**Adjustment of thickness of a film with (11-20) faces to reach a prescribed band gap for MgGeN2 (P3m1)**

The thickness of a film with (11-20) faces at which the band gap of MgGeN2 (P3m1) reaches 0.85 eV within 0.03 eV is sought. It is determined by PBEsol calculations with the unnamed plane-wave code. Results can be obtained at 6.4, 9.6, 12.8 and 16 Å and at no intermediate or additional settings.

Starting at 6.4 Å, the result is 1.11 eV. With the end of the range already tried and found too high, the remaining settings all lay on one side. Of these, 12.8 Å was chosen next. It gave 0.69 eV.

The results at 6.4 Å and 12.8 Å bracket the target. The next run, at 9.6 Å, gives 0.84 eV. This is within the tolerance, and the search ends.

For reference, the runs are tabulated below in the order of execution.

```
thickness (Å)	band gap (eV)
6.4	1.11
12.8	0.69
9.6	0.84
```